The density of SiS2 (I-42d) as a function of pressure

We searched for the pressure that brought the density of SiS2 (I-42d) to 2.387 g/cm³, to within 0.020 g/cm³, using PET-MAD-S 1.6 calculations in UPET. Only a fixed set of settings was available for the simulations: 0, 1.5, 3 and 6 GPa.

A first calculation at 0 GPa yielded 2.283 g/cm³. With the current value too low, the search drew on a basic fact: pressure raises the density. Following it, the next run was made at 3 GPa and gave 2.492 g/cm³.

A linear estimate from the last two runs put the target near 1.5 GPa, so the run was made at 1.5 GPa, the closest setting available. It gave 2.392 g/cm³. The value was within the tolerance of the target, which ended the search after three runs.